Picking a crystal with a set shear modulus from crystals that contain mercury

Here the task is to pick, out of 13 crystals that contain mercury, one whose shear modulus is 27.4 GPa, within 0.7 GPa. Each candidate is run separately with PET-MAD-S 1.6 in UPET.

Based on earlier calculations, the candidates have the following mean nearest-neighbour distance:

```
candidate     structure  mean nearest-neighbour distance (Å)
CdHg2Te2Se         P3m1                               2.7582
Hg5Se4S             R3m                               2.6497
Mg2Zn2HgSe5       I-4m2                               2.5204
Cd4Hg2Te3Se3       P3m1                               2.7191
Be5HgTe6             Cm                               2.4758
Hg2SeS               Cm                               2.6004
ZnHg4S5           I-4m2                               2.5029
ZnHg4Se5            R3m                               2.6086
Mg5Hg3SeS7         P3m1                               2.4868
Li2HgSiTeSe3         Cm                               2.4254
Cd2HgSeS2          P3m1                               2.5792
Zn4HgS5             R3m                               2.3493
Sr2InCdHg4         R-3m                               3.2224
```

For crystals that contain mercury, earlier results suggest that a larger mean nearest-neighbour distance usually comes with a lower shear modulus, so the choice follows that trend.

The first candidate is CdHg2Te2Se, and its shear modulus comes out as 10.5 GPa. Since the result is below the target, I picked Zn4HgS5, with a smaller mean nearest-neighbour distance of 2.3493 Å, and got 27.9 GPa. It falls within the tolerance, so the crystal has been found.